### A target effective electron mass among crystals that contain zinc

The aim here is to find, among 15 crystals that contain zinc, one with an effective electron mass of 0.20 mₑ to within 0.01 mₑ. Each candidate is calculated in turn using PBEsol in VASP.

From earlier calculations, we have the following values of band gap for the candidates.

```
candidate	structure	band gap (eV)
Zn4SiSn3P8	C2	1.1
Mg3Zn2CdS6	C2	2.3
Zn5Se4S	R3m	1.3
Mg3Zn4Se4S3	Imm2	1.8
Zn2HgSe2S	Imm2	0.4
Zn2Ag4Si2S5O3	P1	0.9
Zn2Al2GaInO8	C2/m	2.5
MgZn3Se4	I-42m	1.5
CaZnHgS3	P3m1	0.7
Mg3Zn5Se8	Pm	1.6
Zn2AlCuTe4	Ama2	0.6
MgZn2S3	Pmn2_1	2.3
Zn2GaPN4	I-4	2.5
MgZn3Te2Se2	P3m1	0.4
Mg3Zn2HgO6	Cm	0.8
```

Looking at earlier results for crystals that contain zinc, a larger band gap usually comes with a larger effective electron mass. The search makes use of this.

First up is CaZnHgS3, which gives 0.12 mₑ. That is too low, so we turn to a crystal with a larger band gap: MgZn3Se4, whose band gap is 1.5 eV. It gives 0.12 mₑ. Too low, so a larger band gap is called for. The next choice is Mg3Zn2CdS6, at 2.3 eV, and it yields 0.21 mₑ. That makes it the crystal the search was after, and it ends after three runs.